# The density of SiGe2SnO8 (C2/m) as a function of the biaxial strain in the (001) plane

To find out at which biaxial strain in the (001) plane the density of SiGe2SnO8 (C2/m) equals 6.290 g/cm³ to within 0.020 g/cm³, a series of LDA calculations was run in the unnamed plane-wave code. Only the settings -3, -1.5, 0, +1.5 and +3 % were available for the runs.

The search begins at 0 %, where the result is 6.205 g/cm³. Physics gives a clear hint here: stretching a crystal usually lowers its density. With the value too low, the next setting to try was −3 %, and it produced 6.387 g/cm³. According to a straight line through the last two points, the target lies at about −1.4 %. The nearest setting that can be used is −1.5 %, which gives 6.292 g/cm³. As this falls within the allowed deviation from 6.290 g/cm³, the search stopped here, having taken three runs in total.